Our goal here: a minimum direct gap of 1.04 eV for Ga2O3 (C2/m), within 0.02 eV, by choosing the right thickness of a film with (001) faces. All runs are done with PBE in Quantum ESPRESSO. Runs can only be done at the following settings: 5.7, 11.4, 17.1 and 22.9 Å.

At 22.9 Å, our first calculation gives 0.97 eV.

The first run used the setting at one end of the range, and its result was too low. That leaves only the settings on one side, so the next run uses 17.1 Å, which gives 1.00 eV.

Since the last step went the right way without reaching the target, we try 5.7 Å, further on, which gives 1.32 eV.

The target lies between the results at 5.7 Å and 17.1 Å, so we try 11.4 Å, which lies in between. It gives 1.05 eV.

With 1.05 eV at 11.4 Å, we are within tolerance, so the search ends here after four runs.